Among 9 crystals of space group C2 that contain oxygen, one is sought with a band gap of 3.3 eV, within 0.1 eV. Since each band gap must be calculated with r2SCAN in VASP, the candidates are taken one by one.

Earlier calculations give the formation energy for each candidate, as shown below.

```
candidate	formation energy (eV/atom)
Si6GeSnO16	-2.683
Cu5Ag3O4	-0.408
Rb2GePbO4	-1.628
K2GePbO4	-1.727
LuYSi2O7	-3.539
Ge3SnO7	-1.622
LaYSi2O7	-3.522
TiSi2O6	-3.104
Cs2GePbO4	-1.638
```

Among crystals of space group C2 that contain oxygen, a higher formation energy has mostly been found together with a smaller band gap in earlier results. The search makes use of this. The first candidate is Si6GeSnO16, and its band gap comes out as 4.7 eV. Since the value lies above the target, K2GePbO4 follows, with its higher formation energy of -1.727 eV/atom. It yields 3.3 eV. With this value the target of 3.3 eV is met within the tolerance, and this crystal is taken as the one sought.